Goal: find which of 10 films that contain arsenic has an electron affinity of 3.8 eV, within 0.1 eV. Candidates are calculated one at a time with PBE0@PBE in GPAW. The crystal structures were relaxed beforehand with PBEsol.

Earlier calculations have already provided the band gap of every candidate:

```
candidate            crystal structure                     film  band gap (eV)
LiAsSe2(010)                        Cc                    5.4 Å           2.44
AgAsO2(001)                         C2                   18.9 Å           4.24
Al2AsP(11-20)                      R3m                    5.9 Å           1.60
AlGa2AsP2(11-20)                  P3m1                    3.9 Å           3.29
Al2SbAs(11-20)                    P3m1                    4.2 Å           3.01
Ga5As2P3(110)                        –  10 Å, As at the surface           2.05
Ga5SbAs2P2(010)                     Cm                    8.0 Å           2.30
Ga2AsP(11-20)                      R3m                    5.9 Å           1.50
Al3AsP2(010)                      Imm2                   11.8 Å           2.35
Ga5In3As2N10(11-20)                  –   8 Å, As at the surface           2.75
```

Earlier results for films that contain arsenic show that those with a larger band gap mostly have a smaller electron affinity. This guides the choice.

1. We start with AlGa2AsP2(11-20). Its electron affinity comes out as 3.1 eV.
2. Since the value is too low, we pick LiAsSe2(010), whose band gap is smaller at 2.44 eV. The result is 3.7 eV.

With the target, 3.8 eV, met, this is the crystal sought. The search ends after two runs.